My aim was a crystal with a density of states near the Fermi level of 0.66 states/eV per atom, within 0.02 states/eV per atom, chosen from 12 crystals that contain niobium. I calculated each candidate's density of states near the Fermi level in turn with rev-vdW-DF2 in CP2K. Before these calculations, I had relaxed the crystal structures with r2SCAN.

For every candidate, the mean atomic mass is already known:

| candidate | mean atomic mass (u) |
|---|---|
| Zr2NbN3 (P-3m1) | 53 |
| HfNb2N3 (I4/mmm) | 68 |
| Ta2Nb3C2N3 (Amm2) | 71 |
| HfTiNb2Si4 (Pm) | 66 |
| Ti3Nb2N5 (R-3m) | 40 |
| NbMoN2 (P-6m2) | 54 |
| TiNb3CN3 (R3m) | 48 |
| HfTiNbC3 (I4mm) | 59 |
| TaNb2Ru2W (P4mm) | 125 |
| TaNb3B4 (Pm-3m) | 63 |
| NbPtRh2 (P4/mmm) | 123 |
| Nb4WSi5 (R-3m) | 70 |

To pick the next candidate, I leaned on a pattern seen in earlier results for crystals that contain niobium: where the mean atomic mass is higher, the density of states near the Fermi level is mostly higher as well.

The first candidate is TaNb2Ru2W, and its density of states near the Fermi level comes out as 0.85 states/eV per atom.

That is too high, so next comes a crystal with a lower mean atomic mass: NbPtRh2, with 123 u. It gives 0.66 states/eV per atom.

So this is the crystal the search was meant to find.